Locating a crystal with a given formation energy among crystals of space group Pmc2_1 that contain germanium

The search is among 11 crystals of space group Pmc2_1 that contain germanium. The target is a formation energy of -0.4374 eV/atom, within 0.0200 eV/atom. Calculations are made singly, with LDA in VASP 6.6.1. The mean atomic mass of each candidate is available beforehand. It is shown here.

```
candidate  mean atomic mass (u)
NiPdSiGe                   66.5
SiGeSn2N4                  49.3
Ni2SiGe                    54.5
NiPtGe2                    99.8
NiRuGe2                    76.3
NaGe3P3                    47.7
Pt2SiGe                   122.7
Cs2GePbI6                 130.7
NiPdGe2                    77.6
Ni3PtGe4                   82.7
CsGe3P3                    63.4
```

Earlier results are available for crystals of space group Pmc2_1 that contain germanium. They show that those with a higher mean atomic mass mostly have a lower formation energy, and the candidates are chosen accordingly. The search begins with NiRuGe2. It gives -0.3444 eV/atom. Too high a value is found. Next comes Ni3PtGe4, whose mean atomic mass is higher, at 82.7 u. The result is -0.4151 eV/atom. The value is too high. The next candidate, Pt2SiGe, has a higher mean atomic mass (122.7 u). For it, -0.6056 eV/atom is obtained. The value is too low. The next candidate, NiPtGe2, has a lower mean atomic mass (99.8 u). For it, -0.4490 eV/atom is obtained. This crystal meets the requirement. The search is finished after four runs.